The question considered here is which of 10 crystals of space group Fm-3m that contain chlorine has a lattice parameter a of 10.47 Å, within 0.04 Å. The lattice parameter a is calculated for one candidate at a time with PBE in SIESTA 5.4.2.

The following table gives the mean atomic mass of every candidate, which is available beforehand:

```
candidate,mean atomic mass (u)
Cs2NaLaCl6,64.0
K2YAuCl6,57.7
K2TaCl6,52.4
ZrNbCl6,49.6
ZrTaCl6,60.6
ZrVCl6,44.4
Cs2MoCl6,63.8
Cs2AgSbCl6,70.8
K2ScAuCl6,53.3
K2SnCl6,45.5
```

Within crystals of space group Fm-3m that contain chlorine, earlier calculations show that a larger lattice parameter a mostly accompanies a higher mean atomic mass. Candidates are chosen with this in mind.

The first candidate is Cs2AgSbCl6, for which the lattice parameter a comes out as 10.87 Å.

A lower mean atomic mass is called for, as the last value was too high. For Cs2NaLaCl6, with a mean atomic mass of 64.0 u, the calculation gives 11.12 Å.

This runs counter to the guiding tendency: Cs2NaLaCl6 is further from the target than before. The mean atomic mass accounts for the result only in part, and the search continues. Since the value is too high, K2ScAuCl6 is calculated next, its mean atomic mass (53.3 u) being lower. The result is 10.46 Å.

Its value lies within the tolerance, and this crystal is accordingly the one that was sought. The search required three runs.